Finding a wanted elastic constant C11 among crystals that contain zirconium

Target: an elastic constant C11 of 219.79 GPa, within 8.00 GPa, among 15 crystals that contain zirconium. Candidates are computed in turn with SevenNet-l3i5 in SevenNet 0.13.0. Earlier calculations already provide the volumes per atom of the candidates, shown here:

| candidate | volume per atom (Å³) |
|---|---|
| ZrSiC2 (P3m1) | 13.6 |
| ZrHfTiN3 (P3m1) | 11.2 |
| Zr5AgSn3 (P6_3/mcm) | 22.1 |
| Zr3Mo3Si2C4 (P-3m1) | 13.5 |
| ZrTiMn2O6 (R3) | 12.0 |
| Zr3Al3PdIr2 (P-62m) | 17.6 |
| ZrTaSiC (R3m) | 15.1 |
| Zr4CuHg (P4/mmm) | 21.2 |
| Zr4CrN5 (I4/m) | 11.7 |
| BaSrZr2O6 (Fm-3m) | 15.1 |
| ZrHf2SnS8 (R3m) | 21.1 |
| Zr4AlN3 (P6_3/mmc) | 14.5 |
| Mg2ZrTiO6 (P4/mmm) | 12.7 |
| Zr6NiGe2 (P-62m) | 19.9 |
| Zr2CuPt (P4/mmm) | 18.2 |

The choice is guided by earlier results for crystals that contain zirconium: a larger volume per atom has mostly come with a lower elastic constant C11. Starting with ZrHf2SnS8, the calculated elastic constant C11 is 124.44 GPa. The result is too low. Next comes Zr2CuPt, whose volume per atom is smaller (18.2 Å³). It gives 152.33 GPa. The linear estimate from the last two results is a volume per atom of about 11.2 Å³. The closest remaining candidate is ZrHfTiN3, at 11.2 Å³: 399.31 GPa. This is too high. The next candidate should have a larger volume per atom. Zr3Al3PdIr2, at 17.6 Å³, gives 219.38 GPa. This crystal fits the target, so the search stops here.